# Setting the volume per atom of W2Te2SeS (P3m1) through the biaxial strain in the (0001) plane

You want to know what biaxial strain in the (0001) plane brings the volume per atom of W2Te2SeS (P3m1) to 22.28 Å³, give or take 0.10 Å³. I find out with rev-vdW-DF2 in VASP 6.6.1. The available runs cover -3, -1.5, 0, +1.5 and +3 %, with nothing in between.

The first result, at −1.5 %, is 21.71 Å³. So far the value comes out too low. I choose +1.5 % next because stretching a crystal usually gives it more volume, and it gives 22.73 Å³. Going by a straight line through the last two points, the target lies at about +0.2 %. So I take 0 %, the nearest setting, which gives 22.22 Å³. This meets the target 22.28 Å³ within the tolerance, so no further runs are needed.